A screen of crystals of three elements for a given minimum direct gap

The task is to find a crystal with a minimum direct gap of 1.929 eV, within 0.090 eV. There are 11 crystals of three elements to choose from. We calculate them one by one with r2SCAN+D3(BJ) in VASP. The known values of the mean atomic mass are these:

```
candidate  structure  mean atomic mass (u)
B2PN           P-6m2                 16.65
Sc3SbTe6         R3m                102.22
MgZnCl4        P-4m2                 38.58
PtSnS4          C2/m                 73.67
Bi2Te2Se        R-3m                150.43
Mo2SeS3           Pm                 61.18
Hf4TiSe10       C2/m                103.44
Al2SeS          P3m1                 41.25
Ga2InSe3          Cm                 81.86
BaCd2As2       P-3m1                102.40
PTeI            P3m1                 95.16
```

Earlier results hold a useful hint for crystals of three elements. Those with a higher mean atomic mass tend to have a smaller minimum direct gap. So the mean atomic mass guides the search.

The first candidate is PtSnS4. Its minimum direct gap comes out as 1.552 eV. The value is below the target. Next comes Al2SeS, whose mean atomic mass is lower at 41.25 u. The result is 2.714 eV. Linear estimate puts the mean atomic mass at about 63.15 u, so Mo2SeS3 (61.18 u) is next. It gives 1.670 eV. No crystal was found. The wanted mean atomic mass lies between 41.25 u and 61.18 u, judging by the results and the rule that guided the search. The untried candidates all fall outside this range. The closest was Mo2SeS3, with 1.670 eV.